## Progress on adjusting biaxial strain in the (001) plane to bring the in-plane stress of Zr4HfTi3Si8 (Pm) to a target value

We want to find the biaxial strain in the (001) plane at which the in-plane stress of Zr4HfTi3Si8 (Pm) comes to −4.571 GPa, to within 0.400 GPa, using PET-MAD-S 1.6 calculations in UPET. The calculations can be done at -1.5, -0.75, +0.75 and +1.5 % and at no other settings.

The first run, at +0.75 %, gives 2.121 GPa. Our current value was too high. Physics helps here: more stretching needs more tensile stress. That fixes the side of the next setting, −0.75 %, and the run there gave −2.278 GPa.

Taking a straight line through the last two runs, we expect the target near −1.53 %. The run at −1.5 %, the nearest setting available, gives −4.713 GPa. This result is inside the tolerance, so the search is complete.